This search runs through 12 crystals of space group P6/mmm one at a time, calculating the maximum zone-centre phonon frequency without LO shift with HSE06 in the unnamed code, until one gives 259.4 cm⁻¹ within 10.0 cm⁻¹.

The following table gives the mean atomic mass of each candidate, known before the search.

```
candidate  mean atomic mass (u)
SrGa2Pt3                    135
Ti                           48
TiCu2                        58
TaCu2                       103
FeSn                         87
Ti4Al3                       39
BaGa2                        92
SrGa2Au3                    136
SrGa2Ag3                     92
Nb4Al3                       65
WO3                          58
FeSb                         89
```

Earlier results for crystals of space group P6/mmm show that those with a higher mean atomic mass mostly have a lower maximum zone-centre phonon frequency without LO shift. This guides the choice of candidates.

The search starts with SrGa2Ag3, which gives 179.2 cm⁻¹. Too low. A crystal with a lower mean atomic mass is chosen, FeSn (87 u), and gives 263.1 cm⁻¹. The crystal meets the criterion, so no further candidate is needed. Total: two runs.